Target: a band gap of 0.615 eV for Y2ScInN4 (R3m), within 0.020 eV. Calculations with PBE in Quantum ESPRESSO search over biaxial strain in the (0001) plane. Runs can be made at -4.5, -3, -1.5 and 0 % and at no other settings.

Starting at 0 % gives 0.879 eV.

The first run used the extreme setting and gave a value that is too high, so only settings on one side remain. The next is -3 %, which gives 0.611 eV. This is within tolerance. Result: 0.611 eV at -3 %, after two runs.